To identify which of 9 crystals of space group Pm reaches a band gap of 0.718 eV, within 0.100 eV, the candidates are calculated in turn with vdW-DF in SIESTA 5.4.2. The geometries were taken from an earlier relaxation with PBEsol. For every candidate, the mean atomic mass is already available, as listed below.

| candidate | mean atomic mass (u) |
|---|---|
| Y2ScAl2In3N8 | 46 |
| Ga2InBN4 | 40 |
| Nb3Pt4WSi4 | 113 |
| V2Pd3PtGe2 | 95 |
| MgZnCd2O4 | 47 |
| ScGa2BN4 | 31 |
| AlGa2BN4 | 29 |
| Al2CoCu7 | 56 |
| Ta3PtSi4 | 106 |

Among crystals of space group Pm, a smaller band gap is mostly seen where the mean atomic mass is higher, according to earlier results. This guides the selection. The search starts with AlGa2BN4, giving 3.199 eV. Too high a value is obtained, so the search moves to a higher mean atomic mass. For V2Pd3PtGe2, with 95 u, the result is 0.000 eV. The value lies below the target. The next candidate, MgZnCd2O4, has a lower mean atomic mass (47 u) and yields 0.785 eV. The target value of 0.718 eV is reached with this crystal, after three runs in total.